For CoNi2PdSi4 (Pm), the biaxial strain in the (001) plane is sought at which the in-plane stress comes to -5.20 GPa (within 0.90 GPa). Calculations with MS-B86bl in VASP 6.6.1 were used for this. Calculations can be carried out at -3, -1.5, +1.5 and +3 % only.

The initial run was done at -3 % and yields -10.38 GPa. The value so far is too low. Since more stretching needs more tensile stress, the next run uses +1.5 %, which gives 4.45 GPa. The linear estimate based on the last two points is about -1.4 %. Since -1.5 % is the nearest setting that can be used, it was run next and yields -4.95 GPa. With this, the tolerance is satisfied and the search was stopped.